Using the unnamed code with PBEsol, candidates from 11 crystals that contain oxygen are calculated one by one until the minimum direct gap matches 2.479 eV within 0.100 eV.

For each candidate, the formation energy was obtained in earlier calculations. The values are collected here.

```
candidate     structure  formation energy (eV/atom)
Sr3Al2O6         I4/mmm                      -2.987
Sr2ZrHfO6          I4/m                      -3.393
Al3GaO6              R3                      -2.801
BaNb6O16           Amm2                      -2.781
AgAuRe2O8           I-4                      -1.121
Mg5ZnO6          P4/mmm                      -2.536
ScAlIn2O6         P-6m2                      -2.432
Nb2MoO8            Cmm2                      -2.425
NbPb2BiO6          Amm2                      -1.664
Na2La2Si3O10     I4/mmm                      -2.816
Zn3CdSO3             Pm                      -1.122
```

For crystals that contain oxygen, the formation energy and the minimum direct gap mostly move in opposite directions in earlier results, with a higher formation energy going with a smaller minimum direct gap. The choice below follows this.

We start with Na2La2Si3O10. Its minimum direct gap comes out as 3.632 eV.

With the value above the target, Nb2MoO8 is chosen for its higher formation energy of -2.425 eV/atom. It yields 1.743 eV.

From a linear estimate based on the last two results, the target lies near a formation energy of -2.577 eV/atom. We take Mg5ZnO6 (-2.536 eV/atom) and get 3.686 eV.

Too high. A higher formation energy is needed, so ScAlIn2O6 (-2.432 eV/atom) is next, giving 2.449 eV.

Here the search ends, since this is the crystal we wanted.